In2CdGeO6 (P-6m2): density as controlled by pressure

The question addressed here is what pressure gives In2CdGeO6 (P-6m2) a density of 6.804 g/cm³, to within 0.020 g/cm³. Each step is a calculation with LDA, carried out in VASP. The available settings are limited to 0, 2.5, 5, 7.5 and 10 GPa.

Run 1 is at 0 GPa and gives 6.685 g/cm³. The value so far is too low. Since pressure raises the density, the next run used 5 GPa, which gave 6.911 g/cm³. A straight line through the last two runs reaches the target at about 2.6 GPa. The nearest available setting is 2.5 GPa, which gives 6.803 g/cm³. That lies close enough to 6.804 g/cm³, and the search stops after three runs.